The task was to find, by calculation with PBEsol in SIESTA, the biaxial strain in the (0001) plane at which ZnCdTe2 (R3m) has a mean nearest-neighbour distance of 2.6872 Å within 0.0008 Å. Keep in mind that we can run it at -2.25, -1.5, -0.75 and 0 %, and at no other setting.

The first run was at 0 %, with a result of 2.6978 Å.

Up to now the value is too high. It is known that stretching a crystal usually moves its atoms apart. Following that, the search moves on to -1.5 %, where the result is 2.6873 Å. That meets the target within the tolerance, so there was no need to go further. In all, the search used two runs.